A target change in volume per atom among point defects in crystals that contain arsenic

There are 14 point defects in crystals that contain arsenic to choose from. We want one whose change in volume per atom is -0.47 %, within 0.10 %, and we calculate one candidate at a time with LDA in GPAW. Earlier calculations give the distance to the site's neighbours of each candidate. The table below lists these values.

```
candidate   crystal structure                      defect  mean distance to neighbours (Å)
AlGaIn2As4               Pmm2  Sn-doped, cell of 32 atoms                             2.65
Ba3AsN                  Pm-3m                      25% Te                             3.86
Zr2As3P                    Pm                      25% Hf                             2.77
Al3BAs4                   R3m  Zn-doped, cell of 32 atoms                             2.37
AlGa2AsP2                P3m1  Te-doped, cell of 24 atoms                             2.65
NiAs2                    Pnnm                      25% Mn                             2.30
Al2Ga2As3P                 Pm                    8.33% Si                             2.39
In2AsP                   P3m1  Se-doped, cell of 36 atoms                             2.69
AlGa2InAs4                 Cm  Sn-doped, cell of 32 atoms                             2.61
AlInAsP                   R3m  Ge-doped, cell of 28 atoms                             2.47
B3SbAs2                  Imm2  Si-doped, cell of 30 atoms                             2.04
BaCdAsF                P4/nmm  In-doped, cell of 32 atoms                             2.95
Al2AsP                  P-4m2  Se-doped, cell of 32 atoms                             2.52
AlGaIn4As6               P3m1  Si-doped, cell of 36 atoms                             2.39
```

We can make use of earlier results for point defects in crystals that contain arsenic. In those, the distance to the site's neighbours and the change in volume per atom mostly rise together, so a larger distance to the site's neighbours points to a larger change in volume per atom.

The search opens with Sn-doped AlGa2InAs4, whose change in volume per atom turns out to be 2.29 %.

Too high. To bring the value down, we move to a smaller distance to the site's neighbours. The next candidate is Si-doped B3SbAs2 with 2.04 Å, and it gives -0.53 %.

This is within the tolerance of the target, so this crystal is the one we were looking for.